### Dependence of the density of Co3NiSi4 (R3) on biaxial strain in the (0001) plane, with a search for a set value

This section determines the biaxial strain in the (0001) plane at which the density of Co3NiSi4 (R3) reaches 6.94 g/cm³, within 0.01 g/cm³. The answer is obtained from PBEsol calculations in VASP. The available runs are restricted to the settings -3, -2, -1 and 0 %.

Starting at 0 %, the calculation returns 6.77 g/cm³. The last value was too low. Because stretching a crystal usually lowers its density, the search continued at -2 %, where the value is 6.94 g/cm³. The result agrees with the target of 6.94 g/cm³ within the tolerance, so no further run is needed.